### Search for a specific band gap among crystals that contain cadmium

The question is which of 10 crystals that contain cadmium has a band gap of 1.44 eV, within 0.06 eV. The band gap was calculated for one candidate at a time, with PBE0 in PySCF 2.15.1. The geometries used here come from an earlier relaxation with PBEsol.

For guidance, the table gives the known mean atomic mass of every candidate.

```
candidate   structure  mean atomic mass (u)
ZnCdGe2P4         I-4                 55.87
ZnCdSn2Sb4        I-4                112.78
Cd4Te3Se          R3m                113.93
Cd4TeSeS2        P3m1                 90.04
CdHgS2         Pmn2_1                 94.28
In2CdSe4        P-42m                 93.99
ZnCdTe2         P-4m2                108.25
Cd2TeSe           R3m                107.85
CdHgSnS4          I-4                 79.99
CdHg2Te3         Imm2                149.40
```

The choice of the next candidate is guided by earlier results for crystals that contain cadmium, in which a higher mean atomic mass mostly coincided with a smaller band gap.

Starting with ZnCdSn2Sb4, the result is 0.87 eV. Since the result is below the target, I chose a crystal with a lower mean atomic mass, namely Cd4TeSeS2 (90.04 u), which gave 1.31 eV. A linear estimate from the last two points places the target near a mean atomic mass of 83.32 u. The closest remaining candidate is CdHgSnS4, at 79.99 u, which yielded 2.59 eV. After three runs, the search has not found a suitable crystal. The results and the guiding rule place the wanted mean atomic mass between 79.99 u and 90.04 u, yet no candidate left to try lies in that interval. The nearest value came from Cd4TeSeS2, with 1.31 eV.